**Setting the band gap of NaBiBr2F2 (P4mm) by adjusting the biaxial strain in the (001) plane**

Using PBE+D4 as run in VASP 6.6.1, calculations are performed for NaBiBr2F2 (P4mm) at several values of the biaxial strain in the (001) plane until its band gap lies within 0.02 eV of 1.43 eV. Before these calculations, the structures were relaxed with a different method, PBE. The calculations are possible at the settings -1, 0, +1 and +2 % and at no others.

The first calculation, at +2 %, gives 1.73 eV.

The search began at one of the two extreme settings, and the value obtained there was too high. This leaves only the settings on a single side as options, and +1 % was run next. It gave 1.64 eV.

By a linear estimate from the two most recent runs, the target lies at about -1.3 %. The calculation at the nearest available setting, -1 %, gives 1.42 eV.

This is within the tolerance, and the search ends here after three runs.